At what biaxial strain in the (0001) plane does the band gap of YGa3O6 (R3) come to 2.68 eV, within 0.01 eV? To answer this, we ran calculations with PBEsol in VASP at a sequence of settings. All calculations start from structures that had previously been relaxed with PBE. The set of settings we were able to run comprises -3, -2, -1 and 0 % and nothing else.

We began at 0 % and obtained 2.58 eV. After the first run, made at an extreme of the range, came out too low, the direction of the search was fixed, and the following run at -1 % produced 2.68 eV. Since this is within the tolerance, the search was complete.